# Biaxial strain in the (010) plane required for a given minimum direct gap of SnSiO4 (Cmmm)

Calculations with PBE in GPAW determine which biaxial strain in the (010) plane brings the minimum direct gap of SnSiO4 (Cmmm) to 1.9 eV, within 0.1 eV. For this search, runs are limited to 0, +1, +2 and +3 %.

The search starts at +2 %, which gives 1.4 eV. The value is too low. With a single run the direction is unknown, so a second run follows at +3 %, giving 1.2 eV. A straight line through the last two runs reaches the target at about -0.5 %. The nearest available setting is 0 %, which gives 1.9 eV. This meets the target of 1.9 eV: at 0 % the value is 1.9 eV. The search took three runs.